Finding the pressure that gives TiC (rock salt) a target maximum zone-centre phonon frequency without LO shift

The goal is the pressure that brings the maximum zone-centre phonon frequency without LO shift of TiC (rock salt) to 533.0 cm⁻¹, within 2.0 cm⁻¹. We calculate with r2SCAN in VASP. A run is possible at 0, 3, 6 and 9 GPa, and at no setting in between or beyond.

Starting at 9 GPa, the calculation gives 542.9 cm⁻¹. A value that is too high at the outermost setting leaves only one direction open. The search therefore tries 3 GPa next and obtains 521.6 cm⁻¹. The last two runs, joined by a straight line, point to about 6.2 GPa. The closest available setting, 6 GPa, gives 532.5 cm⁻¹. That matches the target of 533.0 cm⁻¹ within the tolerance, and the search ends after three runs.